At which pressure does the change in volume per atom of Cu7Ag (P-6m2) come to -4.2 %, to within 0.3 %? Calculations with r2SCAN in VASP are used to find out. Runs are limited to 3, 6, 9 and 12 GPa.

The search starts at 3 GPa, with a result of -2.3 %. Run 1 was made at an extreme setting. Its result exceeds the target, which leaves the settings on one side as the only candidates. 6 GPa follows and yields -4.2 %. The result is within the tolerance, so no further runs are needed. Total: two runs.